For CuBiS2 (P3m1), the pressure that brings the mean nearest-neighbour distance to 2.33 Å within 0.01 Å was sought through calculations with PET-MAD-S 1.6 in UPET. Results can be obtained at 0, 2, 4 and 6 GPa, and at no other settings.

A first run was made at 0 GPa and gave 2.42 Å. The result up to this point was too high. This, together with the fact that pressure usually brings the atoms closer together, led to 2 GPa being calculated next, and 2.39 Å was obtained. A straight line through the last two runs reaches the target at about 6.0 GPa. The nearest available setting, 6 GPa, gave 2.33 Å. As this falls within the tolerance, no further settings were examined.